# Search of crystals that contain sulfur by Fermi velocity

The candidates are 12 crystals that contain sulfur. The goal is a Fermi velocity of 5.943 ×10⁵ m/s, within 0.200 ×10⁵ m/s. We calculate the Fermi velocity of one candidate after another, with WC in FLEUR. The structures come from an earlier relaxation with r2SCAN.

Known values of the mean atomic mass for all candidates:

```
candidate  structure  mean atomic mass (u)
ScNbCS           R3m                  45.5
Hg2TeS        P4/mmm                 140.2
Cd2SeS        P4/mmm                  84.0
ZnS        rock salt                  48.7
Al2TeS        P4/mmm                  53.4
TiS        NiAs type                  40.0
TiS          WC type                  40.0
GaS        rock salt                  50.9
NiS        NiAs type                  45.4
HgS        rock salt                 116.3
VS           WC type                  41.5
ZnPbSeS       P4/mmm                  95.9
```

Earlier results for crystals that contain sulfur help here. In these, the Fermi velocity is mostly higher when the mean atomic mass is higher. First candidate: TiS (NiAs type). Result: 2.720 ×10⁵ m/s. This is too low, so we need a higher mean atomic mass. ZnPbSeS has 95.9 u. Its result is 6.934 ×10⁵ m/s. The last two results give a straight line. The target lies at a mean atomic mass of about 82.8 u. Of the candidates left, Cd2SeS is closest (84.0 u). It gives 3.186 ×10⁵ m/s. Step back over the results. The rule and the values so far bound the mean atomic mass from 84.0 u to 95.9 u. No untried candidate fits inside these bounds. Best value reached: 6.934 ×10⁵ m/s, for ZnPbSeS. Runs made in total: three runs.